Below, the strain along [100] under uniaxial stress is varied for Li2ZnCdP2 (P-4m2) until its volume per atom lies within 0.008 Å³ of 17.466 Å³. The calculations were done in the chgnet package with CHGNet 0.3.0. Keep in mind that runs exist for -2, -1, 0, +1 and +2 % only.

A first calculation at 0 % yields 17.450 Å³.

At this point the result is too low. It is known that stretching a crystal usually gives it more volume. The search therefore continues with +1 %, and the value becomes 17.489 Å³.

The search ends without a match. Between 0 % and +1 % the result crosses 17.466 Å³, yet both miss the tolerance. 0 % comes closest, giving 17.450 Å³. By linear interpolation, the target would be reached near +0.4 %.